The aim here is to find the strain along [001] under uniaxial stress at which the mean nearest-neighbour distance of Si3Ge2SnN8 (Pm) reaches 1.784 Å, within 0.001 Å. The calculations use PBE in the unnamed code. Only the settings -2, -1, 0, +1 and +2 % were available for the calculations.

The search begins at 0 %, with a result of 1.787 Å.

The value so far is too high. Since stretching a crystal usually moves its atoms apart, the next setting should lie on the side that corrects this, so we try -1 %, which gives 1.784 Å.

That is close enough to the target of 1.784 Å, and the search stops after two runs.